Among 10 crystals that contain molybdenum, we looked for a maximum lasting d-shell moment of 0.11 μB to within 0.02 μB, calculating one candidate at a time with PBEsol+DMFT in w2dynamics 1.1.5 on the bands of Quantum ESPRESSO 7.5. Structure relaxation had been done in advance, with PBEsol. The calculations assume a paramagnet at 600 K.

From earlier calculations we had the following values of maximum instantaneous d-shell moment for the candidates.

| candidate | max. instantaneous moment of a d shell (μB) |
|---|---|
| ZnMoO3 (R-3) | 1.72 |
| MoN (P6_3mc) | 1.65 |
| Al2PtMo (P4/mmm) | 1.79 |
| WMoN2 (P3m1) | 1.75 |
| Ta3MoN2 (P3m1) | 1.77 |
| V3Mo (P4/mmm) | 1.92 |
| SrMoTeO6 (P312) | 1.58 |
| ZrWMoN3 (Imm2) | 1.69 |
| MoPbO3 (cubic perovskite) | 1.77 |
| Fe3Mo (Cu3Au type) | 1.87 |

For crystals that contain molybdenum, earlier results indicated that the maximum lasting d-shell moment is mostly larger where the maximum instantaneous d-shell moment is larger. The choice was guided by this.

The first candidate was SrMoTeO6, and its maximum lasting d-shell moment came out as 0.03 μB.

Too low. The next candidate, MoN, had a larger maximum instantaneous d-shell moment of 1.65 μB and came out at 0.10 μB.

It was within the tolerance, so this crystal was the one sought and the search stopped.